Finding the biaxial strain in the (001) plane that gives CsF (rock salt) the wanted minimum direct gap

The task here is to find the biaxial strain in the (001) plane at which CsF (rock salt) has a minimum direct gap of 6.203 eV, allowing 0.005 eV either way. The calculations use r2SCAN in VASP. For this question, I am limited to 0, +0.75, +1.5 and +2.25 %.

At +0.75 % the calculation gives 6.166 eV. The value is too low. With only one run I cannot tell in which direction to move, so I try +1.5 % next and obtain 6.131 eV. From the last two runs, a straight line suggests about -0.04 %. I take 0 %, the nearest available setting, which gives 6.203 eV. With this I have reached 6.203 eV within the tolerance, after three runs in all.